Here the biaxial strain in the (0001) plane is varied until the mean nearest-neighbour distance of SiC (P6_3mc) lies within 0.0020 Å of 1.8735 Å. Every run uses PBEsol and the program GPAW. It should be borne in mind that the computations are limited to -2, -1, 0, +1 and +2 %.

The first run, at 0 %, gives 1.8884 Å. Our value is too high at this stage. Since stretching a crystal usually moves its atoms apart, the next setting to try is -2 %, and it gives 1.8609 Å. Drawing a straight line through the two most recent results, we expect the target near -1.1 %. We therefore run at -1 %, the closest setting to hand, and obtain 1.8744 Å. The value is now close enough to 1.8735 Å, and no further runs are needed.

Collecting the runs together in the order in which they were made gives the following table.

<table>
<tr><th>strain (%)</th><th>mean nearest-neighbour distance (Å)</th></tr>
<tr><td>0</td><td>1.8884</td></tr>
<tr><td>-2</td><td>1.8609</td></tr>
<tr><td>-1</td><td>1.8744</td></tr>
</table>